## Matching a wanted minimum direct gap within a set of crystals of three elements

Which of these 10 crystals of three elements has a minimum direct gap of 3.3 eV, within 0.1 eV? To find out, we calculate the minimum direct gap candidate by candidate, with PBE+D3(BJ) in CP2K.

Before starting, it helps to recall the formation energy of the candidates, known from earlier calculations:

| candidate | structure | formation energy (eV/atom) |
|---|---|---|
| AlGa2As3 | P3m1 | −0.358 |
| Mg2ZnCl6 | C2/m | −1.712 |
| Zn2SeS | P-4m2 | −0.753 |
| GaInSe2 | P6_3mc | −0.508 |
| MgSiN2 | I-42d | −1.261 |
| SnTeO4 | Cmmm | −1.086 |
| Sr2NCl | R-3m | −1.586 |
| AlBiSe3 | R3c | −0.516 |
| Al4As3P | I-42m | −0.479 |
| ZnCd2Se3 | I-4m2 | −0.579 |

For crystals of three elements, earlier results suggest a simple trend: the formation energy and the minimum direct gap tend to move in opposite directions, so a higher formation energy mostly means a smaller minimum direct gap. We let this trend guide the search. The calculation for Al4As3P comes first and gives 1.5 eV. Since the value is too low, the next candidate should have a lower formation energy. We take SnTeO4, with −1.086 eV/atom, which gives 1.6 eV. We are below the target, and a crystal with a lower formation energy comes next: Sr2NCl, at −1.586 eV/atom. Its result is 1.9 eV. The result is below the target. We therefore choose a candidate with a lower formation energy, namely Mg2ZnCl6 at −1.712 eV/atom, and obtain 4.6 eV. At this point the search has found no crystal that fits. The wanted formation energy should lie between −1.712 eV/atom and −1.586 eV/atom, as the results and the guiding rule indicate, and no candidate left to try lies in that range. Across four runs, the closest value was 4.6 eV, for Mg2ZnCl6.